Searching crystals that contain ruthenium for a given mean nearest-neighbour distance

Which of these 9 crystals that contain ruthenium has a mean nearest-neighbour distance of 2.58 Å, within 0.01 Å? We calculate the mean nearest-neighbour distance one candidate at a time with AM05 in VASP.

Listed below is the known mean atomic mass for each of the candidates.

| candidate | structure | mean atomic mass (u) |
|---|---|---|
| HfRu | CsCl type | 139.8 |
| TaNbRhRu5 | Pmm2 | 110.3 |
| AgRu3 | I4/mmm | 102.8 |
| TaNbPtRu5 | Pmm2 | 121.8 |
| AlAgPtRu | F-43m | 107.8 |
| Al6CoRh2Ru3 | Cmmm | 60.8 |
| AlRu | CsCl type | 64.0 |
| Al2NiRu | P4/mmm | 53.4 |
| NbAlRu2 | P4/mmm | 80.5 |

In earlier results for crystals that contain ruthenium, the mean nearest-neighbour distance was mostly larger where the mean atomic mass was higher. This tells us which candidate to try next.

First up is Al2NiRu, which gives 2.53 Å. Too low, which points to a higher mean atomic mass. AlRu, at 64.0 u, gives 2.58 Å. This is the crystal we were after, found after two runs.